**Screening crystals that contain cadmium for a target effective electron mass**

Among 9 crystals that contain cadmium, we look for an effective electron mass of 0.137 mₑ, to within 0.008 mₑ, running PW91 in SIESTA for one candidate after another. All crystal structures had been relaxed with PBEsol before these calculations.

From earlier calculations, each candidate has a known minimum direct gap:

| candidate | structure | minimum direct gap (eV) |
|---|---|---|
| MgCdSnO3 | P3m1 | 0.74 |
| Mg4CdO5 | I4/mmm | 2.87 |
| Na3Li3CdBr8 | C2/m | 3.59 |
| Mg4CdS5 | I-4m2 | 2.84 |
| Ga2CdTe4 | I-4 | 1.20 |
| Cd4HgTe5 | R3m | 0.44 |
| MgZnCd2S4 | P3m1 | 1.73 |
| MgCd3Sn2O8 | Pm | 0.98 |
| Mg2Cd2Te3Se | C2 | 1.58 |

Among crystals that contain cadmium, earlier results show that a larger minimum direct gap mostly goes with a larger effective electron mass, and the choice follows this.

For MgZnCd2S4, the first candidate, the effective electron mass is 0.170 mₑ. Since the result exceeds the target, Mg2Cd2Te3Se follows, with a smaller minimum direct gap of 1.58 eV, and yields 0.134 mₑ. This crystal is the one sought, matching 0.137 mₑ. The search ends after two runs.